Among 11 point defects in crystals that contain tantalum, one is sought whose defect formation energy equals 1.804 eV within 0.200 eV. The candidates are calculated one after the other with PBE in VASP.

Earlier calculations provide the maximum shift of a host atom for every candidate, as shown below.

| candidate | crystal structure | defect | max. shift of a host atom (Å) |
|---|---|---|---|
| TiTaSi2 | Immm | Ta-on-Ti antisite, +1% biaxial strain in the (010) plane, cell of 32 atoms | 0.06 |
| Ta2Al5Ag | P4/mmm | Al vacancy (next to 8 Al and 4 Ta), cell of 31 atoms | 0.06 |
| HfTi2TaSi8 | Pm | Si vacancy (site 4 of 8), cell of 23 atoms | 0.14 |
| ZrTa2C3 | Pmmm | C interstitial, cell of 25 atoms | 0.61 |
| Li2TaNbO6 | R3 | Li vacancy (site 2 of 2), cell of 39 atoms | 0.16 |
| TaNbVN3 | P3m1 | Ta-on-V antisite, cell of 24 atoms | 0.04 |
| TaNbO5 | Pmm2 | Cu interstitial, cell of 29 atoms | 0.40 |
| TaNbAl6 | C2/m | Ta-on-Al antisite (next to 8 Al, 3 Nb and 1 Ta), cell of 24 atoms | 0.05 |
| Ta3Al5 | P4/mmm | Ta vacancy (site 3 of 3), cell of 31 atoms | 0.06 |
| TaMoN | P4/nmm | Mo vacancy, cell of 23 atoms | 0.05 |
| TaAsO5 | P4/nmm | O vacancy (next to 2 Ta), cell of 27 atoms | 0.20 |

Since earlier results for point defects in crystals that contain tantalum show that a larger maximum shift of a host atom mostly accompanies a higher defect formation energy, this relation serves as a guide in choosing among the candidates.

The search begins with the Ta-on-V antisite in TaNbVN3. Its defect formation energy is calculated to be -0.193 eV. To raise the result, the search moves to a larger maximum shift of a host atom: the O vacancy in TaAsO5, with 0.20 Å, gives 6.507 eV. The result lies above the target. The next choice is therefore the Ta-on-Al antisite in TaNbAl6, whose maximum shift of a host atom of 0.05 Å is smaller. Its result is 1.770 eV. The search is thus complete: this crystal meets the requirement within the tolerance.